# Tuning the minimum direct gap of SiO2 (rutile) by biaxial strain in the (001) plane

Exercise: at which biaxial strain in the (001) plane does the minimum direct gap of SiO2 (rutile) reach 5.15 eV, within 0.02 eV? Calculations with LDA in ABINIT answer this. All crystal structures had first been relaxed with PBEsol. The available settings are limited to 0, +0.8, +1.6 and +2.4 %.

We begin at +0.8 % and obtain 5.28 eV.

Too high. A single run does not tell the direction, so we try +1.6 % as well and get 5.16 eV.

This is within the tolerance, and the search stops here, after two runs.